For Ta (bcc), which share of Ta replaced by Au gives a density of 17.758 g/cm³ within 0.100 g/cm³? Calculations with EAM in LAMMPS decide. Only the settings 0, 50, 75 and 100 % are available for calculation.

At 100 %, the first run gives 18.955 g/cm³. Since the first run already sat at an end of the range and came out too high, every remaining candidate lies on one side of it. Next: 50 %. Result: 17.021 g/cm³.

Estimate (straight line, last two runs): 69 %. Available setting closest to it: 75 %, with 17.806 g/cm³. The target is 17.758 g/cm³, and this result is within the tolerance. Total: three runs.